**Target Debye temperature in crystals of space group R-3m**

The question is which of 11 crystals of space group R-3m has a Debye temperature of 289.1 K, within 7.0 K. The Debye temperature is calculated with LDA in VASP, one candidate after the other.

For each candidate, the volume per atom is known from earlier calculations. The table shows these values.

| candidate | volume per atom (Å³) |
|---|---|
| Si3Sn | 22.819 |
| Ca2Pt3O8 | 12.790 |
| Cs2ICl | 44.555 |
| NaCoO2 | 8.916 |
| RbKSn2O3 | 20.814 |
| NaSbF4 | 13.384 |
| AlGaAu2O4 | 11.228 |
| Ca2AsI | 28.494 |
| NaYSe2 | 23.999 |
| AlAuO2 | 10.810 |
| LiBiF4 | 12.752 |

The search relies on a rule for crystals of space group R-3m. From earlier results, those with a larger volume per atom mostly show a lower Debye temperature.

First we calculate Si3Sn. The Debye temperature is 410.6 K.

Too high. We pick a candidate with a larger volume per atom, Ca2AsI (28.494 Å³). The result is 260.0 K.

The last two results give a linear estimate: a volume per atom of about 27.397 Å³. Of the candidates left, NaYSe2 is closest, at 23.999 Å³. It gives 284.7 K.

This crystal is the match. The search took three runs.